HfTiPb2O6 (P4/mmm): control of the volume per atom by variation of the pressure

Runs at different values of the pressure were performed with r2SCAN in the unnamed code in order to bring the volume per atom of HfTiPb2O6 (P4/mmm) to 12.978 Å³, within 0.030 Å³. The settings accessible to the calculations are restricted to 0, 3, 6 and 9 GPa.

At 9 GPa, a value of 12.615 Å³ is obtained. It is known that pressure lowers the volume per atom. With the value so far too low, 6 GPa was therefore calculated next, giving 12.792 Å³. The last two runs define a straight line that meets the target near 2.8 GPa. The closest setting that can be used is 3 GPa, which gives 12.984 Å³. This result meets the target within the tolerance. The search was accordingly concluded, three runs having been made in all.

A complete list of the runs, arranged in the sequence in which they were carried out, is given in the table below.

| pressure (GPa) | volume per atom (Å³) |
|---|---|
| 9 | 12.615 |
| 6 | 12.792 |
| 3 | 12.984 |